We search among 9 crystals that contain cadmium for one with a minimum direct gap of 0.88 eV within 0.06 eV, computing one candidate after the other with WC in FLEUR. All structures were relaxed with PBEsol before these calculations. For each candidate, the mean atomic mass is already known:

| candidate | mean atomic mass (u) |
|---|---|
| MgCd2S3 (P3m1) | 57.6 |
| AlCd2AuTe4 (I-42m) | 119.9 |
| CdHgS2 (Pmn2_1) | 94.3 |
| Mg3CdSe4 (P-43m) | 62.7 |
| SrCd2P2 (P-3m1) | 74.9 |
| MgBeCd2Te4 (P3m1) | 96.1 |
| CdTiO3 (R-3) | 41.7 |
| ZnCd2S3 (P3m1) | 64.4 |
| Cd6TeSe3S2 (P31m) | 91.9 |

For crystals that contain cadmium, earlier results link a higher mean atomic mass mostly to a smaller minimum direct gap. We pick candidates with this in mind.

1. A first calculation for MgCd2S3 yields 1.47 eV.
2. We need a higher mean atomic mass and take ZnCd2S3, with 64.4 u. It returns 1.11 eV.
3. The result exceeds the target. Next comes Cd6TeSe3S2, whose mean atomic mass is higher at 91.9 u, and it yields 0.69 eV.
4. Fitting a straight line to the last two results places the target at a mean atomic mass of about 79.5 u. SrCd2P2, at 74.9 u, is the closest of those left, and its result is 0.74 eV.

We now compare the remaining candidates with the range that the search rule and the results define: a mean atomic mass between 64.4 u and 74.9 u. None of them lies inside it, and the search closes here. The nearest value so far is 0.74 eV, for SrCd2P2.